## Choosing the strain along [100] under uniaxial stress that gives K2Hg3Ge2S8 (C2) a wanted band gap

We look for the strain along [100] under uniaxial stress at which K2Hg3Ge2S8 (C2) has a band gap of 1.970 eV. A deviation of up to 0.004 eV is accepted. The calculations use LAK in VASP. The geometries come from an earlier relaxation with PBEsol, a separate method. Calculations are available only at -3, -1.5, 0, +1.5 and +3 %.

The first run is at −3 %. It gives 2.072 eV. With the starting setting at the edge of what is available and its result above the target, the search can only proceed in one direction. It moves to 0 %, where the calculation returns 1.995 eV. By a linear estimate, the target lies at about +1.0 %. We take the nearest available setting, +1.5 %. The result is 1.982 eV. A straight line through the last two runs reaches the target at about +2.9 %. The nearest available setting is +3 %. It gives 1.972 eV. The result falls inside the tolerance. The search is complete.